This brief records a search among 13 crystals of space group Pmm2 that contain lead for a volume per atom of 25.721 Å³ (tolerance 0.500 Å³). Each candidate is calculated in turn with GPAW 26.7.0 at the PBEsol level.

Each candidate is listed below together with its known mean atomic mass.

| candidate | mean atomic mass (u) |
|---|---|
| GaCu6Pb | 82.3 |
| BaTi2PbO6 | 53.6 |
| Cd3Pt3Pb2 | 167.1 |
| BeCd2PbSe4 | 94.6 |
| BePbSeS | 81.8 |
| SnPbSeS | 109.2 |
| CaHf2PbO6 | 70.0 |
| SrHf2PbO6 | 74.8 |
| CdPbSeS | 107.7 |
| MoSnPbC | 108.5 |
| SiGe2Pb | 95.1 |
| BaHf2PbO6 | 79.8 |
| SnPbBi2O6 | 84.0 |

For crystals of space group Pmm2 that contain lead, previous results indicate that the volume per atom is mostly larger where the mean atomic mass is higher. The choice of candidates is guided accordingly.

The first candidate is SrHf2PbO6, with a volume per atom of 14.100 Å³. The value lies below the target. Moving to a higher mean atomic mass, the next choice is SnPbSeS (mean atomic mass: 109.2 u), with the result 26.412 Å³. From the last two results, a straight line indicates a mean atomic mass of roughly 107.3 u. CdPbSeS, whose mean atomic mass of 107.7 u is nearest among those left, gives 31.094 Å³. The result for CdPbSeS moved away from the target, contrary to the rule of thumb, so mean atomic mass is not all that matters. The search continues. Since the value exceeds the target, the next candidate has a lower mean atomic mass. This is SnPbBi2O6 (84.0 u), which yields 16.613 Å³. A straight line through the last two results puts the target at a mean atomic mass of about 98.9 u. Of the remaining candidates, SiGe2Pb comes closest (95.1 u), and it gives 26.020 Å³. Since the value is sufficiently close to the target of 25.721 Å³, this is the crystal that was being looked for. The search required five runs.